### Which of the crystals of space group P3m1 that contain arsenic has the wanted estimated Vickers hardness

This entry searches 11 crystals of space group P3m1 that contain arsenic for an estimated Vickers hardness of 4.35 GPa, within 0.07 GPa. Each candidate is calculated in turn with PET-MAD-S 1.6 in UPET 0.3.1. Below is the mean nearest-neighbour distance for every candidate. These values were calculated earlier.

| candidate | mean nearest-neighbour distance (Å) |
|---|---|
| B3SbAsP | 2.0420 |
| Al4SbAs2P | 2.4613 |
| Ga4SbAs2P | 2.4473 |
| Ga3In3AsP5 | 2.4364 |
| GaIn2As2P | 2.5131 |
| Ga8Sb3As2P3 | 2.4510 |
| Al2GaAs3 | 2.4559 |
| In4SbAs2P | 2.6337 |
| Ga3InSb2As2 | 2.5624 |
| Al3SbAsP | 2.4558 |
| InBSbAs | 2.2718 |

Within crystals of space group P3m1 that contain arsenic, the estimated Vickers hardness is mostly lower where the mean nearest-neighbour distance is larger. Earlier results show this trend. It guides which candidate comes next. The first candidate is B3SbAsP. Its estimated Vickers hardness comes out at 16.51 GPa. Too high. Ga3InSb2As2 is chosen next for its larger mean nearest-neighbour distance of 2.5624 Å. The result is 4.38 GPa. The search ends with this crystal, after two runs. Its result is within the tolerance.